Searching among crystals that contain tin for a wanted minimum direct gap

Out of 13 crystals that contain tin, we look for a crystal whose minimum direct gap comes to 0.71 eV, allowing 0.08 eV. Its minimum direct gap is computed candidate by candidate with LDA in PySCF. It should be kept in mind that the geometries come from a prior relaxation with rev-vdW-DF2. The mean atomic mass is already known for every candidate, and the table below lists it.

| candidate | structure | mean atomic mass (u) |
|---|---|---|
| PtSnSe2S2 | P2/m | 89 |
| PtSn3Se8 | C2/m | 99 |
| Ge3Sn5O8 | Cm | 59 |
| GeSnSe2 | Cmc2_1 | 87 |
| PbSnS2 | Pmc2_1 | 98 |
| GeSn3O4 | Cm | 62 |
| MgSnO2 | P4mm | 44 |
| GeSnS2 | P2_1/m | 64 |
| SnBiSbTe4 | R3m | 137 |
| GeSnCl4 | C2/m | 56 |
| GeSnS2 | Pmc2_1 | 64 |
| Ge3SnSe3S | R3m | 76 |
| BaSnCl4 | R-3m | 66 |

For crystals that contain tin, earlier results suggest that the mean atomic mass and the minimum direct gap tend to move in opposite directions: a higher mean atomic mass mostly comes with a smaller minimum direct gap. This guides the choice of candidates.

For the first candidate, MgSnO2, the minimum direct gap is found to be 1.98 eV. Since the value lies above the target, we turn to a crystal with a higher mean atomic mass, namely BaSnCl4 with 66 u, and obtain 3.67 eV. With BaSnCl4, the value moved away from the target rather than toward it. This shows that the mean atomic mass is not the only factor, and the search goes on. Because the last value is too high, the next candidate should have a higher mean atomic mass. SnBiSbTe4, at 137 u, is chosen and yields 0.20 eV. Since the value lies below the target, we turn to a crystal with a lower mean atomic mass, namely PbSnS2 with 98 u, and obtain 0.83 eV. If the last two results are joined by a straight line, the target falls at a mean atomic mass of about 105 u. The nearest candidate still available is PtSn3Se8, at 99 u, with a result of 0.68 eV. Because this result meets the target of 0.71 eV within the tolerance, this crystal is the one the search was after.